**A target effective electron mass sought within crystals that contain molybdenum**

Which of 12 crystals that contain molybdenum has an effective electron mass of 0.675 mₑ, to within 0.050 mₑ? Candidates are calculated one after another with LDA in SIESTA.

Previous calculations give the following values of the band gap for the candidates.

```
candidate,structure,band gap (eV)
W3MoTe2Se6,P3m1,0.496
Mo4Te4SeS3,Pm,0.405
MgCdWMoO8,P2,2.507
Mo2SeS3,P-3m1,0.476
SrMo2PbO8,I-4,2.623
WMoSe4,P-3m1,0.819
AuMo2SbO8,P2,0.591
MoTeSe,P6_3mc,0.544
WMoTe3S,Imm2,0.379
TaVWMoO11,R3m,1.340
Mo4Te5S3,Pm,0.449
MgZnMo2O8,P2,2.288
```

In earlier results for crystals that contain molybdenum, those with a larger band gap have, for the most part, a larger effective electron mass. The selection of candidates takes this into account.

1. The first candidate is WMoSe4, whose effective electron mass comes out as 0.528 mₑ.
2. With the value too low, TaVWMoO11 is chosen next for its larger band gap of 1.340 eV. The calculation returns 0.682 mₑ.

The result is within the tolerance, and the search ends with this crystal.